The task is to find, among 10 crystals of four elements, a crystal with a maximum zone-centre phonon frequency without LO shift of 607 cm⁻¹ to within 10 cm⁻¹. Each candidate is calculated in turn with PET-OMAD-S in UPET. The candidates and their mean nearest-neighbour distances, known from earlier calculations, are listed below.

```
candidate            mean nearest-neighbour distance (Å)
Ti2Nb2MoN5 (Cm)                                     2.11
NbVCO (R3m)                                         2.09
Mg2Cd4Te3Se3 (P3m1)                                 2.67
YGaSbP (Pmm2)                                       2.54
TiNb4VN6 (Pmm2)                                     2.12
KAlTeS (Pmm2)                                       2.57
NbWSi3Ge (Amm2)                                     2.65
Mg2ZnCd2Te5 (R3m)                                   2.74
Cu4TeSeS2 (R3m)                                     2.27
TiSn3Se4S4 (Cm)                                     2.54
```

Since earlier results for crystals of four elements show a larger mean nearest-neighbour distance mostly accompanying a lower maximum zone-centre phonon frequency without LO shift, the search among them relied on this tendency.

1. Starting with Mg2ZnCd2Te5, the calculated maximum zone-centre phonon frequency without LO shift is 272 cm⁻¹.
2. The result is below the target, so Cu4TeSeS2, with a smaller mean nearest-neighbour distance of 2.27 Å, is calculated next and gives 338 cm⁻¹.
3. The value falls short of the target, so the next candidate has a smaller mean nearest-neighbour distance. This is NbVCO, with 2.09 Å, and it gives 740 cm⁻¹.
4. From the last two results, a linear estimate suggests a mean nearest-neighbour distance of about 2.15 Å. Among the remaining crystals, TiNb4VN6 (2.12 Å) lies nearest and gives 613 cm⁻¹.

This crystal therefore meets the target of 607 cm⁻¹, which completes the search after four runs.